**Searching crystals of space group Pmm2 for a target formation energy**

The goal is to find, among 14 crystals of space group Pmm2, one with a formation energy of -0.9218 eV/atom ± 0.1000 eV/atom. Each candidate is calculated with LDA in VASP. The table lists the mean nearest-neighbour distance of each candidate, taken from earlier calculations.

| candidate | mean nearest-neighbour distance (Å) |
|---|---|
| VWGe2 | 2.539 |
| Zr2TiSiO8 | 1.881 |
| Mg2Hg2Te2SeS | 2.586 |
| TaNbCN | 2.223 |
| KTi2BiO6 | 1.991 |
| Ti2AlGa | 2.743 |
| TiSnPb2O6 | 2.035 |
| HfTa2NbSi4 | 2.636 |
| AlWN2 | 2.108 |
| HfTaNb2N4 | 2.179 |
| TiSnSO2 | 2.099 |
| RbLiTa2O6 | 2.019 |
| HfTa3Si4 | 2.644 |
| Ag3Au | 2.812 |

Earlier results for crystals of space group Pmm2 show that those with a larger mean nearest-neighbour distance mostly have a higher formation energy. This guides the choice of the next candidate.

For HfTa3Si4, the first candidate, the calculated formation energy is -0.3558 eV/atom. That is too high, so a crystal with a smaller mean nearest-neighbour distance comes next: Mg2Hg2Te2SeS, with a mean nearest-neighbour distance of 2.586 Å. It gives -0.6095 eV/atom. Joining the last two results by a straight line gives a mean nearest-neighbour distance of about 2.515 Å. VWGe2, with 2.539 Å, is nearest among those left and yields -0.0319 eV/atom. For VWGe2, the result moved the wrong way. The mean nearest-neighbour distance is evidently not the only factor. Since the value is too high, we choose HfTaNb2N4, whose mean nearest-neighbour distance is smaller at 2.179 Å. The result is -1.7022 eV/atom. Too low. The next candidate, TaNbCN, has a larger mean nearest-neighbour distance of 2.223 Å and gives -0.8883 eV/atom. With this result, the sought crystal is found and the search is complete.